The question was which of 9 crystals of space group R3m that contain gold had a bulk modulus of 107.2 GPa, within 0.7 GPa. We calculated the bulk modulus one candidate at a time, with PET-OMAD-S in UPET. Earlier calculations had already given us the formation energy of all the candidates. They are listed here.

| candidate | formation energy (eV/atom) |
|---|---|
| In3AgAu2 | -0.157 |
| Li4Au2GePb | -0.450 |
| InAuTe2 | -0.124 |
| Li2Cd4AuPt | -0.307 |
| In3Au2Sb | -0.174 |
| InAg3Au | 0.020 |
| In3Au2Bi | -0.173 |
| Li4AlAu2Pb | -0.455 |
| AuSbTeSe | -0.076 |

Among crystals of space group R3m that contain gold, earlier results showed a higher formation energy mostly going with a higher bulk modulus, and that guided which candidate we picked.

We picked In3AgAu2 to start with, and it came out at 73.5 GPa. The value was too low. Next came InAg3Au, a crystal with a higher formation energy (0.020 eV/atom), and it gave 107.6 GPa. So this crystal was the one, and the search ended.